## Which biaxial strain in the (0001) plane gives ZnBeTeSe (P3m1) the wanted density

At what biaxial strain in the (0001) plane does the density of ZnBeTeSe (P3m1) reach 4.88 g/cm³, within 0.02 g/cm³? Calculations with MACE-MPA-0 in MACE answer this. The settings that can be computed are -3, -1.5, 0, +1.5 and +3 %.

The first calculation is done at 0 %. It gives 5.00 g/cm³. The value so far is too high. It is known that stretching a crystal usually lowers its density. The next setting is therefore +3 %. It gives 4.79 g/cm³. The next setting comes from a straight line through the last two runs, which gives about +1.7 %. The nearest available choice is +1.5 %. The run there gives 4.89 g/cm³. The result meets the target within the tolerance. No further runs are needed.